We look for the biaxial strain in the (11-20) plane at which Zn3HgTe4 (P3m1) has a mean nearest-neighbour distance of 2.65 Å. A difference of 0.01 Å is allowed. The runs use PET-MAD-S 1.6 in UPET. Only a fixed set of settings can be used. These are -1.5, 0, +1.5 and +3 %.

We begin with 0 % and obtain 2.67 Å.

The last run gives a value that is too high. The next setting follows from the fact that stretching a crystal usually moves its atoms apart. It is −1.5 %, and it gives 2.65 Å.

This is close enough to 2.65 Å. The search ends after two runs.